# Screening of crystals that contain aluminium for a chosen effective electron mass

Which of 11 crystals that contain aluminium has an effective electron mass of 0.11 mₑ, within 0.02 mₑ? We calculate effective electron mass for one candidate at a time, at the PBE level with VASP. The table below lists the minimum direct gap of each candidate, known from earlier calculations.

| candidate | structure | minimum direct gap (eV) |
|---|---|---|
| AlGa5As6 | C222 | 0.412 |
| Sr2AlSbO6 | Fm-3m | 1.851 |
| AlGa5P6 | R3 | 1.393 |
| ScAlN2 | P-6m2 | 1.660 |
| Al2GaSb2As | Imm2 | 0.423 |
| Sc2Al3In3N8 | Cmm2 | 1.553 |
| LaLu2AlO6 | Amm2 | 3.638 |
| Al2In4As3P3 | P3m1 | 0.407 |
| Sc4Al2InN7 | R3m | 1.665 |
| Sc3AlGa2N6 | P3m1 | 2.556 |
| Al2Te3 | R3 | 0.598 |

The choice of candidates relies on a trend from earlier results for crystals that contain aluminium: a larger minimum direct gap mostly goes with a larger effective electron mass. Starting with LaLu2AlO6 yields 0.52 mₑ. Next is AlGa5P6, whose minimum direct gap of 1.393 eV is smaller. Its result is 0.17 mₑ. A smaller minimum direct gap is needed, and Al2Te3 (0.598 eV) is calculated next, returning 0.16 mₑ. Since the value is too high, Al2In4As3P3 is tried next, having a smaller minimum direct gap of 0.407 eV. It yields 0.05 mₑ. Next is Al2GaSb2As, whose minimum direct gap of 0.423 eV is larger. Its result is 0.05 mₑ. The search concluded without a match. Based on the results obtained and the rule guiding the selection, the desired crystal should have a minimum direct gap between 0.423 eV and 0.598 eV, yet none of the remaining untried candidates falls within this range. The closest computed value, 0.16 mₑ, was found for Al2Te3.